## Pressure as a handle on the mean nearest-neighbour distance of MgHgPb3Te5 (R3m)

For MgHgPb3Te5 (R3m), the task is to tune the pressure until the mean nearest-neighbour distance is 3.057 Å to within 0.006 Å. The calculations were done with revPBE in SIESTA. The calculations can only be done at 0, 2, 4 and 6 GPa. Any answer has to come from that set.

Starting at 2 GPa, the result is 3.129 Å.
The current value is too high, and pressure usually brings the atoms closer together. That makes 4 GPa the sensible next step. It gave 3.091 Å.
Drawing a straight line through the last two results puts the target at roughly 5.8 GPa. The closest available setting, 6 GPa, gives 3.058 Å.
That sits within the tolerance of the target, so no further runs are needed. Total: three runs.

For reference, this table lists every run from above in the order they were done.

```
pressure (GPa),mean nearest-neighbour distance (Å)
2,3.129
4,3.091
6,3.058
```